For BaLi2Ta2O7 (I4/mmm), I want the strain along [110] under uniaxial stress that puts the transverse strain at −0.3 %, within 0.1 %. The runs use r2SCAN in VASP. The available settings are -1.5, -0.75, +0.75 and +1.5 %, and I have no runs between them.

The first run, at −0.75 %, gives 0.3 %. The last result was too high. Since a crystal that is stretched in one direction usually shrinks across it, the target lies toward +0.75 %, and that run gave −0.3 %. This result is within the tolerance, which ends the search after two runs.